Selecting among crystals that contain zirconium by shear modulus

To find which of 11 crystals that contain zirconium has a shear modulus of 172.80 GPa within 4.00 GPa, candidates are calculated singly with PET-MAD-S 1.6 in UPET.

Earlier calculations provide the formation energy of all candidates. They are listed here.

```
candidate	structure	formation energy (eV/atom)
Zr2HfTiN4	Cccm	-1.940
ZrHfN2	Fdd2	-1.950
ZrTa3C2	C2/m	-0.688
Zr2HfTiN4	Cmme	-1.939
Zr4Hf3C2N5	I4mm	-1.727
ZrWSe4	Pc	-0.706
Zr3Te2S	R32	-1.234
ZrV3Rh12	Im-3m	-0.493
Zr2HfCN2	I4/mmm	-1.728
ZrTi2MoC4	P2/m	-0.773
Zr6AlSiC4	P-6m2	-0.920
```

The choice among crystals that contain zirconium is guided by earlier results. Within crystals that contain zirconium, a higher formation energy mostly comes with a lower shear modulus.

1. The search starts with Zr2HfCN2, which gives 151.02 GPa.
2. This is too low, so a crystal with a lower formation energy is next: ZrHfN2, at -1.950 eV/atom. It gives 172.35 GPa.

ZrHfN2 meets the target with 172.35 GPa, after two runs.